Selecting among crystals that contain molybdenum by minimum direct gap

Among 13 crystals that contain molybdenum, we look for one with a minimum direct gap of 1.38 eV, to within 0.02 eV. Candidates are calculated one after another with r2SCAN+D3(BJ) in GPAW 26.7.0.

Before the search, the volume per atom of each candidate is known from previous calculations, as listed below.

```
candidate	volume per atom (Å³)
MoTeS (P6_3mc)	21.08
MoSeS (P6_3mc)	19.04
MoSeS (C2/m)	19.20
WMoSe2S2 (P-6m2)	19.11
Mo2TeSe2S (Pm)	20.92
W3MoSeS7 (Pm)	18.26
MoSnS4 (P-6m2)	20.01
Mo2SeS3 (Cm)	18.43
MoTe4Br (P-1)	30.25
WMoS4 (P-6m2)	17.91
Mo2Se3S (P2/m)	19.77
MoSeS (P3m1)	19.08
WMoSe3S (P3m1)	19.76
```

Guide for the search: in earlier results for crystals that contain molybdenum, a larger volume per atom mostly came with a smaller minimum direct gap.

Starting with MoSnS4, the minimum direct gap comes out as 1.21 eV.

The result is too low. With a smaller volume per atom of 18.26 Å³, W3MoSeS7 is next and gives 1.70 eV.

Linear estimate for the volume per atom: about 19.40 Å³. The nearest remaining candidate, MoSeS (C2/m) at 19.20 Å³, gives 1.58 eV.

Too high, so we move to a larger volume per atom. For Mo2Se3S, with 19.77 Å³, the result is 1.38 eV.

The match is within the tolerance, so the search over crystals is complete.